Tuning the in-plane stress of SiO2 (I4/mmm) by biaxial strain in the (100) plane

To determine the biaxial strain in the (100) plane that gives SiO2 (I4/mmm) an in-plane stress of -0.94 GPa (within 0.20 GPa), I performed calculations with rigid-ion Morse in LAMMPS. The available data are limited to the settings -2, -1, +1 and +2 %.

At -2 %, the starting point, the result is -2.00 GPa. The value so far is too low. Since more stretching needs more tensile stress, I move to +1 %, which gives 1.19 GPa. From the last two runs, a linear estimate puts the target at roughly -1.0 %. At -1 %, the nearest available setting, the result is -1.00 GPa. This meets the target of -0.94 GPa within the tolerance, which concludes the search.